Search among crystals that contain tantalum for a target density

We have been working through 13 crystals that contain tantalum to find one with a density of 14.421 g/cm³, within 0.300 g/cm³, by calculating the density of each candidate in turn with PBEsol in CP2K 2026.2.

Below, each candidate appears with its mean atomic mass, which was available from the outset.

| candidate | mean atomic mass (u) |
|---|---|
| TaW2Si3Ge3 (I4mm) | 94.5 |
| TaC (P6_3/mmc) | 96.5 |
| TaCo2Ru (P4/mmm) | 100.0 |
| TaPb2BiO6 (C2/m) | 90.0 |
| KTaSO2 (P4mm) | 56.8 |
| TaNbO4 (P2_1/c) | 56.3 |
| TaNbCr2C2 (P3m1) | 67.0 |
| TiTaSiGe (Pmn2_1) | 82.4 |
| Ti2TaNbAl8 (Cm) | 48.8 |
| YTaSiGeO8 (I-4m2) | 41.5 |
| NaLiTa2Se6 (Cmmm) | 86.6 |
| Ta3Si (Pm-3n) | 142.7 |
| TaAgO3 (R-3c) | 67.4 |

Since earlier work on crystals that contain tantalum found that a higher mean atomic mass usually accompanies a higher density, the candidates were chosen with this in mind.

A first calculation, for TaAgO3, yielded a density of 9.399 g/cm³.

Since the value lay below the target, the next candidate was TaCo2Ru, which has a higher mean atomic mass of 100.0 u, and its calculation returned 13.300 g/cm³.

That was lower than wanted, so the search continued with Ta3Si, which has a higher mean atomic mass at 142.7 u. Its result was 14.489 g/cm³.

That matches the target of 14.421 g/cm³, and the search was complete.